Search over thickness of a film with (110) faces for the ionisation energy of GaP (zinc blende)

For GaP (zinc blende), the thickness of a film with (110) faces giving an ionisation energy of 6.192 eV, within 0.004 eV, was sought. The runs used PBE0@PBE in GPAW. The calculations used structures previously relaxed with PBE. Runs were available for 5.8, 7.8, 9.7 and 11.7 Å, and only for these.

The first run, at 7.8 Å, gave 6.163 eV.

The value was below the target. With one run only the direction was unknown, so 5.8 Å was tried next, giving 6.194 eV.

This was within the tolerance, and the search ended after two runs.